Finding the thickness of a film with (100) faces that gives TiSi (Cmmm) a chosen surface energy

We want to find the thickness of a film with (100) faces at which TiSi (Cmmm) has a surface energy of 1.713 J/m², give or take 0.005 J/m². To find it, we run MACE-MPA-0 calculations in MACE 0.3.16. The available settings are limited to 5.4, 7.2, 9 and 10.8 Å.

At 10.8 Å, the first calculation yields 1.803 J/m². The value from the first run, made at one end of the range of settings, is too high. The remaining candidates all lie on one side of it. Taking 7.2 Å next, we get 1.781 J/m². We are heading in the right direction, just not far enough yet. At 5.4 Å the result is 1.712 J/m². The result is close enough to the target, so we are done after three runs.

Here is a summary of all the runs above, kept in the order in which they were carried out.

```
thickness (Å)	surface energy (J/m²)
10.8	1.803
7.2	1.781
5.4	1.712
```